Our aim is a crystal with a volume per atom of 9.911 Å³, within 0.800 Å³, among 11 crystals of four elements. We calculate candidates one after the other with r2SCAN in the unnamed code. Each candidate comes with a known mean atomic mass, listed below.

```
candidate             mean atomic mass (u)
ZnGa2SiO6 (P4/mmm)                    32.9
In4Ni6AuPd (Pmm2)                     92.9
KHf2BiO6 (Fm-3m)                      70.1
Sr2NbFeO6 (P4/mmm)                    42.0
ZnIn2PbO6 (P-6m2)                     59.8
Zr2NbW3N6 (P3m1)                      75.9
CaAlAsO (P6_3mc)                      39.5
SrGeCO (P3m1)                         47.1
Al2GaTlSb4 (P-4m2)                   101.9
ZnCd3Pb2Se6 (P4/mmm)                 107.6
K2ZnCdSb2 (P-6m2)                     83.3
```

The search relies on earlier results for crystals of four elements, in which a higher mean atomic mass mostly comes with a larger volume per atom.

The search begins with ZnCd3Pb2Se6. Its volume per atom is 24.640 Å³. To bring the value down, we take ZnIn2PbO6, a crystal with a lower mean atomic mass of 59.8 u. The result is 13.173 Å³. The linear estimate through the last two points is a mean atomic mass of 46.2 u. The nearest candidate still open is SrGeCO, with 47.1 u. The result is 19.141 Å³. Against the rule of thumb, SrGeCO takes us further from the target. The mean atomic mass is clearly not all that counts, and we go on. To bring the value down, we take ZnGa2SiO6, a crystal with a lower mean atomic mass of 32.9 u. The result is 9.782 Å³. This is the crystal in question, and the search ends after four runs.